Task: among 8 crystals of space group R3, find one with a minimum direct gap of 3.769 eV to within 0.100 eV. Candidates are calculated one after another with HSE03 in VASP. The structures used here were relaxed with PBEsol first. Here is the mean atomic mass for every candidate, known before the search:

| candidate | mean atomic mass (u) |
|---|---|
| Sc2AlGaO6 | 28 |
| Mg2VBO6 | 21 |
| Al2Se3 | 58 |
| Al2Te3 | 87 |
| Al2S3 | 30 |
| VZn2BO6 | 29 |
| Lu2AlGaO6 | 54 |
| ScAlBi2O6 | 59 |

The choice is guided by earlier results for crystals of space group R3, where a higher mean atomic mass mostly came with a smaller minimum direct gap. First candidate: Sc2AlGaO6, with a minimum direct gap of 5.887 eV. Too high, so we chose Al2Se3, with a higher mean atomic mass of 58 u. It gives 1.940 eV. Below target. Next is Al2S3, with a lower mean atomic mass (30 u). Result: 2.925 eV. That falls short. Trying a lower mean atomic mass with VZn2BO6 (29 u) gives 3.913 eV. Stopping the search for now, with the target of 3.769 eV not reached. Based on the rule behind the search and the results in hand, the crystal would need a mean atomic mass in the range 29 u to 30 u, and none of the remaining candidates is in that range. The closest value came from VZn2BO6: 3.913 eV.